## Finding the share of Hf replaced by Zr at which HfRe2 (P6_3/mmc) reaches a set formation energy

Problem: at which share of Hf replaced by Zr does the formation energy of HfRe2 (P6_3/mmc) reach −0.3493 eV/atom, within 0.0010 eV/atom? Calculations with PBEsol in GPAW 26.7.0 answer this. At settings other than 0, 25, 50, 75 and 100 %, no runs are possible.

The first run, at 0 %, gives −0.3722 eV/atom. Result of the first run: too low, at an extreme setting. That leaves the settings on one side only. Next: 50 %, which gives −0.3615 eV/atom. The value moved toward the target without reaching it. Going further, to 75 %, gives −0.3557 eV/atom. The last step went the right way but not far enough, so the next run is at 100 %, further on. It gives −0.3500 eV/atom. The search therefore ends here, after four runs, with a result close enough to −0.3493 eV/atom.